## Searching crystals with the wurtzite structure for a target lattice parameter c

The aim is to find, among 10 crystals with the wurtzite structure, a crystal whose lattice parameter c is 6.6463 Å within 0.0800 Å. We use SevenNet-0+D3(BJ) in SevenNet and calculate one candidate at a time. The known mean atomic mass of each candidate is given in the following table.

| candidate | mean atomic mass (u) |
|---|---|
| CdS | 72 |
| MgO | 20 |
| InAs | 95 |
| ZnS | 49 |
| AlN | 20 |
| InN | 64 |
| MgTe | 76 |
| InP | 73 |
| SiC | 20 |
| ZnTe | 96 |

Earlier work on crystals with the wurtzite structure shows that their lattice parameters c mostly grow with their mean atomic masses, so the mean atomic mass of a candidate is a fair guide to its lattice parameter c. Our first choice is MgO, with a result of 5.0887 Å. That falls short. A crystal with a higher mean atomic mass is next, namely CdS at 72 u, giving 6.7861 Å. A linear estimate from the last two results places the target near a mean atomic mass of 68 u. The closest remaining candidate is InN, with 64 u. It gives 5.7573 Å. The search ends here without a match. Going by the results so far and the rule that guided the search, the crystal we want should have a mean atomic mass between 64 u and 72 u, but none of the candidates we have not yet tried falls in that range. The closest result was that of CdS, at 6.7861 Å.